**Data on Ni3PdSi3Ge (Pm): mean nearest-neighbour distance versus biaxial strain in the (100) plane**

The search described below seeks the biaxial strain in the (100) plane at which Ni3PdSi3Ge (Pm) has a mean nearest-neighbour distance of 2.319 Å, within 0.001 Å, with every run done with PET-OMAD-S in UPET. Runs are available at -1, 0, +1 and +2 % and at no other settings, which means the setting in question can only be one of these.

The search begins at 0 %, where the result is 2.308 Å. It is known that stretching a crystal usually moves its atoms apart. With the current value too low, this pointed the search toward +2 %, and the run there gave 2.319 Å. That is close enough to 2.319 Å to fall within the tolerance, and no further runs were needed.